**Density of Co3NiSiGe (Pm) as a function of biaxial strain in the (010) plane**

We search for the biaxial strain in the (010) plane that brings the density of Co3NiSiGe (Pm) to 8.18 g/cm³ ± 0.02 g/cm³, using PET-OMat-S in UPET 0.3.1. Only 0, +1.5, +3 and +4.5 % can be used as settings for the runs.

A first calculation at 0 % returns 8.32 g/cm³.

The current value is too high. It is known that stretching a crystal usually lowers its density. Accordingly, +1.5 % comes next and yields 8.19 g/cm³. With the result this close to 8.18 g/cm³, within the tolerance, no further runs are needed. The search took two runs.